Ti2CN (R-3m): finding the biaxial strain in the (0001) plane that gives a wanted mean nearest-neighbour distance

At what biaxial strain in the (0001) plane does the mean nearest-neighbour distance of Ti2CN (R-3m) reach 2.1533 Å, within 0.0010 Å? Calculations with PET-OMat-S in UPET 0.3.1 were used to find out. Bear in mind that we can only look at 0, +0.75, +1.5 and +2.25 %, since those are the settings for which runs can be done here.

A first calculation at 0 % yields 2.1449 Å. The value so far is too low. Since stretching a crystal usually moves its atoms apart, the next setting to try is +1.5 %, which gives 2.1606 Å.

A straight line through the last two runs reaches the target at about +0.80 %. The nearest available setting is +0.75 %, which gives 2.1527 Å. That meets the target within the tolerance, which ends the search after three runs.

The runs described in this entry are summarised below, in the order in which they were run.

```
strain (%)  mean nearest-neighbour distance (Å)
0                                        2.1449
1.5                                      2.1606
0.75                                     2.1527
```